Question: which of 12 crystals of space group I-42m has a minimum direct gap of 0.448 eV, within 0.100 eV? Minimum direct gap was calculated one candidate at a time with r2SCAN in GPAW 26.7.0. All calculations use structures relaxed previously with PBEsol. Candidates with their known mean atomic mass:

| candidate | mean atomic mass (u) |
|---|---|
| Ca2GaAgTe4 | 96 |
| Zr2HfTiO8 | 45 |
| Rb2GaInSe4 | 84 |
| CdCu2SnS4 | 61 |
| BaZrAl2O6 | 38 |
| MgZn3Se4 | 67 |
| TiAu4S4 | 107 |
| ZnCu2GeS4 | 49 |
| TiCu4S4 | 48 |
| NaLaTi2O6 | 35 |
| LaYAl2O6 | 38 |
| GaCd2AgTe4 | 114 |

Earlier results for crystals of space group I-42m show that those with a higher mean atomic mass mostly have a smaller minimum direct gap. That guides the choice here.

1. MgZn3Se4 first: 2.237 eV.
2. Too high, so next a crystal with a higher mean atomic mass: TiAu4S4 (107 u), which gives 0.500 eV.

That is close enough to 0.448 eV to be within the tolerance, so this crystal is the one sought.